Selecting, from films that contain arsenic, a crystal of given electron affinity

Which of 11 films that contain arsenic has an electron affinity of 3.871 eV, within a tolerance of 0.040 eV? To answer this, the electron affinity of individual candidates is calculated in turn with LDA in VASP. The calculations were performed on crystal structures that had first been relaxed with PBEsol.

Earlier calculations provide the band gap for every candidate. These values are collected below.

| candidate | crystal structure | film | band gap (eV) |
|---|---|---|---|
| In3As2P(110) | – | 13 Å, P at the surface | 0.492 |
| Na3AsS4(001) | I-43m | 17.5 Å | 1.487 |
| Ga3AsP2(100) | I-4m2 | 3.9 Å | 1.623 |
| GaInAsN(11-20) | P3m1 | 7.5 Å | 0.535 |
| In3SbAs2(110) | – | 13 Å, Sb at the surface | 0.237 |
| Al2In3As5(100) | Imm2 | 8.4 Å | 1.094 |
| Al5As4P(100) | Imm2 | 8.0 Å | 1.147 |
| GaIn2As3(100) | I-4m2 | 4.2 Å | 1.047 |
| Al4SbAs2P(010) | Cm | 6.1 Å | 0.154 |
| LiAsSe2(110) | C2/m | 10.8 Å | 0.475 |
| BaCdAsF(100) | P4/nmm | 6.6 Å | 0.557 |

Earlier results for films that contain arsenic show that those with a larger band gap mostly have a smaller electron affinity. This tendency guides the choice of candidates here.

The search begins with GaIn2As3(100), for which the calculation gives 4.194 eV. This value is too high, so a crystal with a larger band gap is considered next: Na3AsS4(001), whose band gap is 1.487 eV. It gives 4.609 eV. The value obtained for Na3AsS4(001) moved in the wrong direction, indicating that the band gap is not all that governs the result. To lower the result, a candidate with a larger band gap is selected, namely Ga3AsP2(100) (1.623 eV). It yields 3.852 eV. The result matches the target of 3.871 eV within the tolerance, so this crystal is identified as the one sought.